The aim is to find a crystal among 9 crystals of three elements whose volume per atom is 39.3 Å³, accurate to 0.6 Å³. Candidates are run one at a time with PBE+D3(BJ) in VASP 6.6.1. The table below gives the mean atomic mass of each candidate, which is already known.

```
candidate,mean atomic mass (u)
SiPbI6 (C2),124.59
BiSbSe4 (P-6m2),107.77
GaGeTe (R-3m),89.98
CdSnSb2 (I-42d),118.66
ZrMoS4 (Pmmn),52.57
Ga4SeS3 (P3m1),56.76
AgAuBr2 (P3m1),116.16
AlHO2 (Cmc2_1),15.00
TiPBr (P3m1),52.91
```

The choice is guided by earlier results for crystals of three elements, in which candidates with a higher mean atomic mass mostly have a larger volume per atom.

1. A first calculation, for TiPBr, yields a volume per atom of 20.7 Å³.
2. Too low, then, so we look for a higher mean atomic mass and pick SiPbI6 (124.59 u). The result is 39.2 Å³.

The result meets the target of 39.3 Å³, so this is the crystal we wanted.